Which biaxial strain in the (100) plane puts the volume per atom of Li2TaNbO6 (Amm2) where I want it

I want to find the biaxial strain in the (100) plane at which the volume per atom of Li2TaNbO6 (Amm2) reaches 15.364 Å³, within 0.050 Å³, using PBE calculations in Quantum ESPRESSO. Runs are possible at 0, +1.5, +3 and +4.5 % and at no other setting.

Starting at 0 %, I get 14.332 Å³. Result is too low. From physics, stretching a crystal usually gives it more volume. Next I ran +3 %, and it gave 14.996 Å³.

Drawing a straight line through the last two points puts the target near +4.7 %. At +4.5 %, the nearest available, the result is 15.343 Å³. This is within tolerance, so the search ends after three runs.